The task is to find which of 10 crystals that contain niobium comes to a band gap of 1.82 eV, allowing 0.07 eV. The candidates are calculated with HSE06 in VASP 6.6.1, one at a time. A separate method, PBE+D3(BJ), was used to relax the crystal structures before these calculations were made. The table below lists the known mean atomic mass for each of the candidates.

\begin{tabular}{lr}
\hline
candidate & mean atomic mass (u) \\
\hline
NbSe2Br2 (P-1) & 82.1 \\
Nb2Mo2Te3Se2S3 (Pm) & 84.6 \\
NbSe2Br2 (C2/m) & 82.1 \\
NbSeS (P-1) & 68.0 \\
NbAlBr2N2 (Pm) & 51.3 \\
ScNbBr2N2 (Pmm2) & 54.3 \\
NbIBrO (C2) & 78.9 \\
Nb3Br8 (R-3m) & 83.5 \\
Nb4Te3Se2S3 (Pm) & 84.0 \\
Nb2Mo2TeSe7 (Pm) & 88.2 \\
\hline
\end{tabular}

For crystals that contain niobium, previous calculations suggest that a higher mean atomic mass usually goes together with a smaller value of the band gap. The search made use of this trend.

The search starts with Nb2Mo2TeSe7, which gives 0.00 eV.

Since the result is below the target, a crystal with a lower mean atomic mass is chosen next. This is NbSeS, whose mean atomic mass is 68.0 u, and it gives 0.00 eV.

This is too low, so the next candidate has a lower mean atomic mass: NbAlBr2N2, with 51.3 u. It gives 2.00 eV.

The last two results give a straight line. The target lies at a mean atomic mass of about 52.8 u. Of the candidates left, ScNbBr2N2 is closest (54.3 u). It gives 1.78 eV.

The result is within the tolerance, which means this crystal is the answer, found after four runs.